Biaxial strain in the (001) plane as a control on the mean nearest-neighbour distance of Si2GeSn (Pmm2)

Our target is a mean nearest-neighbour distance of 2.486 Å for Si2GeSn (Pmm2), within 0.002 Å. We vary the biaxial strain in the (001) plane and calculate each setting with GFN1-xTB in tblite 0.8.0. Runs are available at 0, +1.5, +3 and +4.5 % and at no other setting, so the answer must be one of these.

We begin at 0 %, which gives 2.464 Å.

The value so far is too low. Since stretching a crystal usually moves its atoms apart, we move to +3 %, which gives 2.487 Å.

With this value inside the tolerance, the search is complete after two runs.